**Debye temperature of SiGe (wurtzite) as a function of share of Si replaced by Sn**

Using the unnamed code with r2SCAN, we search for the share of Si replaced by Sn that brings the Debye temperature of SiGe (wurtzite) to 283.1 K within 4.0 K. Calculations are available only at 0, 33.3, 50, 83.3 and 100 %.

At 83.3 %, the result is 294.6 K.

A second point is needed, as the value is too high and its trend unknown. At 33.3 %, it is 389.5 K.

The direction was wrong. On the opposite side, at 100 %, the result is 274.4 K.

Settings 83.3 % and 100 % are neighbours whose results enclose the target of 283.1 K. Neither is within tolerance, so no setting qualifies. The closest result, 274.4 K, comes from 100 %. A linear estimate places the target at about 93 %.